A target maximum zone-centre phonon frequency without LO shift among crystals of space group P3m1

The question is which of 11 crystals of space group P3m1 reaches a maximum zone-centre phonon frequency without LO shift of 618.13 cm⁻¹, with a tolerance of 10.00 cm⁻¹. PET-OMat-S calculations in UPET test one candidate at a time. From earlier calculations, the volume per atom of every candidate is already known.

```
candidate    volume per atom (Å³)
Ni2BrN                     14.433
GaB2PN2                     9.868
ScIn4SbAs5N                28.100
TaMoN                      12.993
ScIn2N3                    15.554
LaBiS3                     26.538
NaLiS2                     19.714
Ti2Nb3CrN6                 10.166
TaSiGe2                    22.815
ZnCd3S4                    24.652
ZrHfCN                     12.386
```

Within crystals of space group P3m1, volume per atom and maximum zone-centre phonon frequency without LO shift mostly move in opposite directions in earlier results, with a larger volume per atom giving a lower maximum zone-centre phonon frequency without LO shift. This guides which candidate comes next. Ni2BrN comes first. Its maximum zone-centre phonon frequency without LO shift is 677.64 cm⁻¹. Too high, so the search moves to a larger volume per atom. ScIn2N3, at 15.554 Å³, gives 617.45 cm⁻¹. This crystal is the one that was looked for, so the search ends here.